Runs with PBEsol in Quantum ESPRESSO 7.5 are used to determine the biaxial strain in the (11-20) plane at which Na5BrCl4 (R-3m) has a volume per atom of 22.545 Å³, within 0.050 Å³. The settings open to calculation are limited to -1.2, 0, +1.2 and +2.4 %.

The initial calculation, at 0 %, returns 22.862 Å³. At this stage the result is too high. It is known that stretching a crystal usually gives it more volume, so the search moved to -1.2 %, which gave 22.517 Å³.

As this is within the tolerance around the target, the search ends. By interpolation, a value of exactly 22.545 Å³ corresponds to about -1.10 %.